We look for the biaxial strain in the (11-20) plane at which Zn3CdSe2S2 (R3m) has a mean nearest-neighbour distance of 2.4081 Å. A deviation of up to 0.0020 Å is accepted. Each run is an r2SCAN+D3(BJ) calculation with the unnamed code. Runs can be done at -1.2, 0, +1.2 and +2.4 % and nowhere else. Any answer has to come from one of these settings.

The search begins at 0 %, with a result of 2.3824 Å.

The search stands at a value that is too low. It is known that stretching a crystal usually moves its atoms apart. Following that, the next setting is +1.2 %. It gives 2.3950 Å.

From a linear estimate, the target lies at about +2.4 %. We pick +2.4 %, the nearest available setting, and get 2.4070 Å.

That is within the tolerance of the target. The search ends here.